The question in this part is which of 11 crystals that contain germanium has a shear modulus of 15 GPa, within 1 GPa, where the shear modulus is calculated for one candidate at a time with SevenNet-0 in SevenNet 0.13.0.

Earlier calculations provide the volume per atom of all the candidates, and these values are collected in the following table.

| candidate | structure | volume per atom (Å³) |
|---|---|---|
| PdRu3SiGe3 | Pm | 15.214 |
| TaSi5Ge3C3 | Cm | 15.183 |
| NiIr3Si2Ge2 | Fmm2 | 14.290 |
| TiWSi2Ge2 | F222 | 14.758 |
| SiGeSn2 | P3m1 | 28.776 |
| GeSnCO | R3m | 15.500 |
| Zr3Ge3N8 | R-3m | 12.129 |
| Si5Ge3 | P-43m | 21.509 |
| PtRuSiGe | Pmc2_1 | 15.449 |
| Ni4Pt4Si7Ge | Pm | 14.036 |
| Hf2GeN4 | Pm | 14.921 |

For crystals that contain germanium, earlier results indicate that a larger volume per atom usually goes together with a lower shear modulus. This helped in deciding which candidate to try.

The search begins with Ni4Pt4Si7Ge, for which the calculation gives 36 GPa. Since the result is too high, I chose a crystal with a larger volume per atom next, namely Si5Ge3 (21.509 Å³), and it gives 36 GPa. The result is too high, which points to a larger volume per atom. The next candidate is therefore SiGeSn2, with a volume per atom of 28.776 Å³, and it gives 15 GPa. This is close enough to the target of 15 GPa, so this crystal is the one that was sought, found after three runs.